In this example we want to find the pressure at which the band gap of GeTe (R3m) comes to 0.42 eV, within 0.01 eV. We answer this with calculations using PBEsol in Elk. The geometry of each crystal was taken from a previous relaxation, which used r2SCAN as its method. Only 0, 1, 2, 3 and 4 GPa are available as settings for the runs, and any answer must be chosen from among them.

To get started, we calculate at 4 GPa and obtain 0.29 eV. Since the first run sat at the edge of the available settings and its value was too low, all remaining candidates lie on one side. Of these, 2 GPa comes next, and it gives 0.40 eV.

The last step went in the right direction but not far enough, so we continue further to 0 GPa. This gives 0.47 eV. If we draw a straight line through the two most recent results, it meets the target near 1.4 GPa. We therefore run at 1 GPa, the closest available setting, and get 0.45 eV. Here the search ends without a match. The settings 1 GPa and 2 GPa sit next to each other, and the target 0.42 eV falls between their results, but both miss it by more than the tolerance allows. The nearest is 2 GPa, which gives 0.40 eV, and drawing a straight line between the two results suggests the target would be met at about 1.6 GPa.